Screening of crystals that contain chlorine for a given refractive index

This search aims to identify, among 14 crystals that contain chlorine, one whose refractive index equals 1.94 within 0.02. The refractive index of each candidate is computed individually with PBE in VASP. Earlier calculations provide the minimum direct gap for every candidate. These values are given in the following table.

```
candidate   structure  minimum direct gap (eV)
NaLiBrCl          R3m                     4.49
BaHCl          P4/nmm                     3.46
NaAgCl2        P4/mmm                     3.24
CdHClO         P6_3mc                     2.47
Cs2NaLuCl6      Fm-3m                     5.32
K2PtCl4        P4/mmm                     1.84
CsLiICl           R3m                     3.66
K2ClF          P4/mmm                     4.96
CsRbICl          P4mm                     4.06
LaCl3          P6_3/m                     3.86
MgCl2          rutile                     4.51
Na3LiCl4        P-43m                     4.98
Cs2YAgCl6       Fm-3m                     4.13
PbCl2          rutile                     3.23
```

For crystals that contain chlorine, the refractive index is mostly lower where the minimum direct gap is larger, according to earlier results. This relation informs the selection.

Beginning with PbCl2, the calculation yields a refractive index of 2.01. The result lies above the target. Moving to a larger minimum direct gap, the next candidate is CsLiICl (3.66 eV), which gives 1.74. From the last two results, a straight line gives a minimum direct gap of about 3.34 eV as the estimate for the target. The candidate closest to it among those remaining is NaAgCl2 (3.24 eV), for which the calculation gives 1.93. The crystal thus meets the target of 1.94, and the search concludes.